**Exercise: a search through crystals of space group P-3m1 for a chosen maximum zone-centre phonon frequency without LO shift**

Using CHGNet 0.3.0+D3(BJ) in the chgnet package, we look for a crystal with a maximum zone-centre phonon frequency without LO shift of 660.97 cm⁻¹, within 10.00 cm⁻¹, among 8 crystals of space group P-3m1. The candidates are calculated one by one.

From earlier calculations we already know the mean nearest-neighbour distance of every candidate. Here they are:

| candidate | mean nearest-neighbour distance (Å) |
|---|---|
| Ca2NiPtO6 | 2.0335 |
| Mg2CdN2 | 2.1804 |
| Mg2PbN2 | 2.2279 |
| Sc2AlN3 | 2.1460 |
| CaMg2N2 | 2.2070 |
| SrMg2N2 | 2.2619 |
| WSeS | 2.4552 |
| Sr2NiPtO6 | 2.0640 |

For crystals of space group P-3m1, a larger mean nearest-neighbour distance mostly goes with a lower maximum zone-centre phonon frequency without LO shift, according to earlier results. This helps us decide which candidate to try.

1. We start with Mg2CdN2. Its maximum zone-centre phonon frequency without LO shift is 450.52 cm⁻¹.
2. We need a higher result, which points to a smaller mean nearest-neighbour distance. Sr2NiPtO6, with 2.0640 Å, gives 666.30 cm⁻¹.

That is close enough: Sr2NiPtO6 gives 666.30 cm⁻¹. The search is finished after two runs.